A search of crystals that contain silicon by density

The question is which of 11 crystals that contain silicon has a density of 4.764 g/cm³, within 0.400 g/cm³. I calculated the density for one candidate at a time, with PBE in VASP. For all candidates, the mean atomic mass is known beforehand:

```
candidate              mean atomic mass (u)
HfSiO4 (I-4m2)                         45.1
Ta2Si (antifluorite)                  130.0
SiC (Pnma)                             20.0
SiGe7 (P6_3mc)                         67.1
MgSiN (Pmmm)                           22.1
Si2Ge (Imma)                           42.9
Ba3TaGa3Si2O14 (P321)                  47.1
FeSi2 (P4/mmm)                         37.3
Si5C3 (P-43m)                          22.1
Ta5Si (P4/mmm)                        155.5
Si2Ge (P-4n2)                          42.9
```

I went by a trend seen in earlier results for crystals that contain silicon. Those with a higher mean atomic mass mostly have a higher density.

The first candidate is HfSiO4. Its density comes out as 6.500 g/cm³. The result is above the target. I moved to a crystal with a lower mean atomic mass, MgSiN with 22.1 u. It comes out at 3.075 g/cm³. Joining the last two results with a straight line, the target falls at a mean atomic mass of about 33.4 u. Of the remaining crystals, FeSi2 is closest, at 37.3 u. It gives 4.952 g/cm³. That matches the target of 4.764 g/cm³. The search ends with this crystal, after three runs.